The question here is the share of Ge replaced by Sn at which the volume per atom of Si4Ge5C3 (Cm) comes to 20.101 Å³, within 0.200 Å³. It is answered by calculations with PBE in VASP 6.6.1. Calculations can be done at 0, 20, 60, 80 and 100 % and at no other setting.

The first value, obtained at 80 %, is 19.467 Å³.

With the value too low and the direction unknown after one run, the next run is at 20 %. It yields 17.027 Å³.

A straight line through the last two runs reaches the target at about 96 %. The nearest setting available is 100 %, which gives 20.134 Å³.

This agrees with 20.101 Å³ to within the tolerance, and the search is complete.